### Screening crystals of space group P4mm that contain oxygen for a specified minimum direct gap

Among 8 crystals of space group P4mm that contain oxygen, one is sought whose minimum direct gap lies within 0.02 eV of 2.44 eV. Each candidate is calculated in turn with r2SCAN+rVV10 in VASP 6.6.1. The structures used here come from an earlier relaxation carried out with PBEsol.

Already available for all candidates is the mean atomic mass, tabulated below.

```
candidate   mean atomic mass (u)
Ta3SbO10                    58.9
Ba3ZrTi2O9                  49.5
HfTiPb2O6                   73.7
Ti2SnPb3O9                  65.3
Ba2ZrTiO6                   51.0
Mg2ZnCdO4                   36.3
PbZrO3                      69.3
Hf2SnPb3O9                  82.8
```

Earlier results for crystals of space group P4mm that contain oxygen show that those with a higher mean atomic mass mostly have a larger minimum direct gap. This guides the choice of candidates. Candidate 1: Ta3SbO10. Result: 2.15 eV. Too low. Moving to a higher mean atomic mass, the search takes PbZrO3, whose mean atomic mass is 69.3 u, and obtains 3.00 eV. Linear estimate from the last two results: a mean atomic mass of about 62.4 u. The closest candidate left is Ti2SnPb3O9, at 65.3 u, which gives 2.46 eV. This is the crystal that was sought, and the search ends.